The strain along [001] under uniaxial stress required for a chosen density in ZrTi7N8 (P2/m)

We want the strain along [001] under uniaxial stress at which ZrTi7N8 (P2/m) has a density of 5.766 g/cm³, to within 0.005 g/cm³. The runs use PBEsol in VASP. The available settings are 0, +1.2, +2.4 and +3.6 %. There are no runs at any other setting.

The first calculation, at +3.6 %, yields 5.698 g/cm³. We know that stretching a crystal usually lowers its density. With the current value too low, that points to +2.4 %, and the run there gives 5.732 g/cm³. A straight line through the last two runs reaches the target at about +1.2 %. The nearest available setting is +1.2 %, which gives 5.766 g/cm³. Inside the tolerance. The search finishes after three runs.